Longitudinal speed of sound as the selection criterion among crystals that contain magnesium

The aim was to find which of 12 crystals that contain magnesium had a longitudinal speed of sound of 4.629 km/s, within 0.080 km/s. The longitudinal speed of sound was calculated for one candidate at a time with PET-OMat-S in UPET 0.3.1.

Each candidate's mean nearest-neighbour distance, as obtained in earlier calculations, is given in the following table.

```
candidate      structure  mean nearest-neighbour distance (Å)
GdMgIr4            F-43m                                 2.80
Mg3Zn3Se4S2       Pmn2_1                                 2.46
Li2Mg               Cmcm                                 2.92
MgSnN2              P3m1                                 2.07
Mg3Cd3TeS5          P3m1                                 2.53
LiMgPdSn           F-43m                                 2.82
MgZn3Se4           P-4m2                                 2.50
Mg2GeSnO6             R3                                 1.98
MgHg3Ge2Se8           C2                                 2.49
Mg3ZnBe2Cd2S8         P2                                 2.31
Mg2ZrVS6              R3                                 2.45
Mg2Cu2SnSb         P-4m2                                 2.69
```

For crystals that contain magnesium, earlier results indicated that the longitudinal speed of sound was mostly lower when the mean nearest-neighbour distance was larger. Candidates were picked on that basis. The first calculation, for Mg2GeSnO6, returned 7.062 km/s. Above target, so the search moved to a larger mean nearest-neighbour distance: MgZn3Se4 (2.50 Å) gave 4.308 km/s. A straight line through the two latest results set the target near a mean nearest-neighbour distance of 2.44 Å, so Mg2ZrVS6, at 2.45 Å, was calculated next. It gave 5.805 km/s. The result lay above the target. The next candidate, MgHg3Ge2Se8, had a larger mean nearest-neighbour distance (2.49 Å) and gave 2.819 km/s. The result lay below the target. The next candidate, Mg3Zn3Se4S2, had a smaller mean nearest-neighbour distance (2.46 Å) and gave 4.680 km/s. With this result inside the tolerance, the crystal was identified and no further candidates were examined. The search used five runs.